Density of states near the Fermi level across crystals that contain oxygen: search for a target value

Goal: a density of states near the Fermi level of 0.34 states/eV per atom (tolerance 0.02 states/eV per atom) among 11 crystals that contain oxygen. Method: PBE in GPAW, one candidate per run.

The volume per atom of each candidate is known from earlier calculations and is listed below.

```
candidate  structure  volume per atom (Å³)
ZrNbPb2O6        R3m                 14.24
Al2TeO2       I4/mmm                 14.28
FeNiO3           R32                  9.35
Ba2CaOsO6      Fm-3m                 15.01
NaNbO2          P3m1                 11.63
BaNa2SnO4      P-6m2                 18.07
RuWO4           Cmmm                 11.05
Au2PtSnO4      P-3m1                 15.45
Ba2NbRuO6     P4/mmm                 13.63
VO         rock salt                  9.26
Sr2RuSnO6       C2/m                 13.11
```

I guide the choice by a trend seen in earlier results for crystals that contain oxygen: those with a larger volume per atom mostly have a lower density of states near the Fermi level.

Starting candidate: ZrNbPb2O6, result 0.39 states/eV per atom. The result is above the target. Next came Ba2CaOsO6, with a larger volume per atom of 15.01 Å³, which gave 0.48 states/eV per atom. The result for Ba2CaOsO6 moved away from the target, against the rule of thumb, so volume per atom alone does not settle the matter. I continued the search. Since the value exceeds the target, I took Au2PtSnO4, whose volume per atom is larger at 15.45 Å³. The result was 0.33 states/eV per atom. This crystal is the one I was looking for.